We seek the pressure at which Ga4CdNiBi4 (C222) has a lattice parameter a of 6.5156 Å, to within 0.0100 Å. The lattice parameter a is calculated with PBEsol using CP2K 2026.2. Consider only 0, 1.5, 3 and 4.5 GPa, since runs at any other setting are not possible here.

We begin at 0 GPa and obtain 6.6666 Å. With the value too high, the next setting is chosen on the side indicated by the fact that pressure usually shortens the lattice parameters. This is 3 GPa, and the result is 6.5366 Å. The value moved toward the target but did not reach it, so we continue to 4.5 GPa. The result is 6.4865 Å. Result. Between 3 GPa and 4.5 GPa there is no further setting, and the target 6.5156 Å lies between their results. Neither is within the tolerance. The best available choice is 3 GPa, which gives 6.5366 Å. Interpolating linearly, the target corresponds to about 3.6 GPa.